Among 16 crystals that contain lead, we look for one with an elastic constant C11 of 218.9 GPa, within 8.0 GPa. We calculate candidates one by one with MACE-MPA-0 in MACE. The table lists the mean nearest-neighbour distance of every candidate, taken from earlier calculations.

<table>
<tr><th>candidate</th><th>structure</th><th>mean nearest-neighbour distance (Å)</th></tr>
<tr><td>ZrHfPb2O6</td><td>P4/mmm</td><td>2.255</td></tr>
<tr><td>Ba2RuPbO6</td><td>P4/mmm</td><td>2.228</td></tr>
<tr><td>CaLiPb2</td><td>F-43m</td><td>3.352</td></tr>
<tr><td>TiRuPb2O6</td><td>P4/mmm</td><td>2.144</td></tr>
<tr><td>ZnPbAsP</td><td>P3m1</td><td>2.530</td></tr>
<tr><td>Mg4SiPbO8</td><td>F-43m</td><td>1.913</td></tr>
<tr><td>LaPbB12</td><td>P4/mmm</td><td>1.890</td></tr>
<tr><td>NaPbO2</td><td>P4/mmm</td><td>2.305</td></tr>
<tr><td>SiSn2Pb</td><td>R3m</td><td>2.682</td></tr>
<tr><td>Ba3PbO</td><td>Pm-3m</td><td>2.996</td></tr>
<tr><td>Sr2SnPbO6</td><td>P4/mmm</td><td>2.243</td></tr>
<tr><td>Al2Ni7Pb2</td><td>P-6m2</td><td>2.441</td></tr>
<tr><td>MgPbTeSe</td><td>R3m</td><td>2.956</td></tr>
<tr><td>BeCdPb2As4</td><td>I-42m</td><td>2.445</td></tr>
<tr><td>MgSnPbTe3</td><td>P3m1</td><td>3.123</td></tr>
<tr><td>ZnPbSeS</td><td>P3m1</td><td>2.544</td></tr>
</table>

Among crystals that contain lead, a larger mean nearest-neighbour distance mostly goes with a lower elastic constant C11, according to earlier results. This guides our next pick.

We start with ZnPbAsP, whose elastic constant C11 comes out at 89.2 GPa.

The result falls short, so we pick LaPbB12, whose mean nearest-neighbour distance is smaller at 1.890 Å. We obtain 372.1 GPa.

The last two results, on a straight line, place the target at a mean nearest-neighbour distance near 2.237 Å. Sr2SnPbO6 lies closest with 2.243 Å and gives 217.2 GPa.

This crystal meets the requirement, and we end the search.